**Search over the thickness of a film with (10-10) faces for a target band gap of MgTe (wurtzite)**

This search looked for the thickness of a film with (10-10) faces that gave MgTe (wurtzite) a band gap of 2.506 eV, within 0.030 eV. The band gap was calculated with PBEsol+D3, using GPAW 26.7.0. Before these calculations, all structures had been relaxed with r2SCAN. Runs were possible only at the settings 4, 7.9, 11.9 and 15.8 Å, so the calculations were limited to these values.

At 15.8 Å, the first calculation gave 2.389 eV. With the first result too low at the outermost setting, only one direction was left to search. I then ran 11.9 Å, and it gave 2.424 eV. The last step had not gone far enough, although the direction was correct. The next run, at 7.9 Å, gave 2.502 eV. As this was close enough to 2.506 eV, the search was finished.